## Identifying a crystal with a specified mean nearest-neighbour distance among crystals that contain selenium

The mean nearest-neighbour distance of 11 crystals that contain selenium is calculated one candidate after another with r2SCAN+rVV10 in the unnamed code, until one is within 0.0100 Å of 2.7032 Å.

The following table gives the known mean atomic mass of every candidate.

```
candidate	structure	mean atomic mass (u)
SnSe	Cmcm	98.8
TiNbW2Se4S4	P-6m2	79.4
Ge7SnSe8	Cm	78.7
Mo2Se3S	P-3m1	76.8
SnPb5Se2S4	Cmmm	120.1
Ga2Se3	Pnma	75.3
ZrSe3	P2_1/m	82.0
TiTaTe2Se2	P-6m2	107.0
Ge4SnTe4Se	R3m	99.9
MoTeSe	P-6m2	100.8
Sc3SbTe3Se3	Pm	87.6
```

Earlier results for crystals that contain selenium show that those with a higher mean atomic mass mostly have a larger mean nearest-neighbour distance. This was used to guide the choice.

Starting with TiNbW2Se4S4, the calculated mean nearest-neighbour distance is 2.4926 Å.

Too low a value calls for a higher mean atomic mass. The next candidate, SnSe with 98.8 u, gives 2.7031 Å.

The search ends here, as this crystal fits the target. In total, two runs were made.